## Which of the crystals that contain phosphorus has the wanted minimum direct gap

The aim is to find, among 12 crystals that contain phosphorus, one whose minimum direct gap comes to 0.880 eV, within 0.090 eV. I ran r2SCAN in the unnamed code for one candidate at a time. All structures come from an earlier relaxation with PBEsol, and I used them as they were. The table below gives the known mean atomic mass of every candidate.

| candidate | structure | mean atomic mass (u) |
|---|---|---|
| CaCdGeP2 | P6_3mc | 57.41 |
| Ta2NbPO10 | Pmm2 | 46.13 |
| Cs4P2S5 | Cm | 68.54 |
| Al2Ga3InAs4P2 | P1 | 61.63 |
| Ga2InAsP2 | Imm2 | 65.19 |
| GaIn6P7 | R3m | 69.68 |
| SbPO4 | P2_1/m | 36.12 |
| CdSnP2 | I-42d | 73.27 |
| AlGaIn2As3P | Cm | 72.76 |
| In5Sb2P3 | I-4m2 | 91.05 |
| AlGa4InAs2P4 | Cm | 57.87 |
| In2AsP | R3m | 83.88 |

Among crystals that contain phosphorus, the earlier calculations mostly pair a higher mean atomic mass with a smaller minimum direct gap. I applied this rule only to crystals that contain phosphorus when choosing the next candidate. The first candidate was In5Sb2P3. Its minimum direct gap came out as 0.261 eV. Too low. I picked In2AsP next, with a lower mean atomic mass of 83.88 u, and obtained 0.505 eV. Following a straight line through the last two results leads to a mean atomic mass of about 72.86 u. I ran AlGaIn2As3P, the nearest remaining candidate at 72.76 u, and obtained 0.990 eV. A straight line through the last two results puts the target at a mean atomic mass of about 75.28 u. Of the candidates left, CdSnP2 comes nearest with 73.27 u, and it gave 0.839 eV. This crystal is the one I was looking for, so the search ends here.